To determine at which pressure the lattice parameter c of AlTl3 (P-6m2) comes to 10.931 Å (within 0.009 Å), we performed a series of PW91 calculations with Quantum ESPRESSO. Runs can be carried out only at 0, 0.5, 1 and 2 GPa, with no intermediate settings.

At 2 GPa, the initial run returns 10.800 Å. With the current value too low, the choice of the next setting follows from the fact that pressure usually shortens the lattice parameters. Accordingly, 1 GPa is calculated next and yields 10.887 Å. The linear estimate based on the last two runs is about 0.49 GPa, and the closest setting that can be used, 0.5 GPa, gives 10.936 Å. With this result inside the tolerance, the search stops, having taken three runs in total.